Which of 11 crystals of space group Cmcm has a maximum zone-centre phonon frequency without LO shift of 345.90 cm⁻¹, within 30.00 cm⁻¹? The maximum zone-centre phonon frequency without LO shift is calculated with r2SCAN in the unnamed code for one candidate at a time.

Previous calculations provide the mean nearest-neighbour distance for all candidates.

| candidate | mean nearest-neighbour distance (Å) |
|---|---|
| Ti3N2O3 | 1.9559 |
| ThAl | 2.9114 |
| CdSeO4 | 1.7444 |
| MoB | 2.0812 |
| C | 1.5241 |
| BaZnSO | 2.2849 |
| K2CrO4 | 1.9471 |
| ZrGe2 | 2.6785 |
| BaCdSO | 2.4426 |
| CoSO4 | 1.5652 |
| CaSeO4 | 1.7593 |

For crystals of space group Cmcm, previous results indicate that the maximum zone-centre phonon frequency without LO shift is mostly lower where the mean nearest-neighbour distance is larger. The search uses this to select candidates.

1. For CdSeO4, the first candidate, the calculated maximum zone-centre phonon frequency without LO shift is 933.39 cm⁻¹.
2. To bring the value down, a crystal with a larger mean nearest-neighbour distance is needed. BaCdSO, with 2.4426 Å, gives 563.16 cm⁻¹.
3. A straight line through the last two results suggests a mean nearest-neighbour distance near 2.8523 Å. ThAl, at 2.9114 Å, is the nearest remaining candidate and yields 344.17 cm⁻¹.

The value matches 345.90 cm⁻¹ within the tolerance, so this is the crystal sought.